This entry tracks a search for the pressure that brings the density of Si (P6_3/mmc) to 2.33 g/cm³, within 0.01 g/cm³, using PBE calculations in VASP 6.6.1. Bear in mind that we can only look at 0, 2, 4 and 8 GPa, since those are the settings for which runs can be done here.

The search begins at 4 GPa, which gives 2.38 g/cm³. The value so far is too high. Since pressure raises the density, the next setting to try is 2 GPa, which gives 2.33 g/cm³. That meets the target within the tolerance, which ends the search after two runs.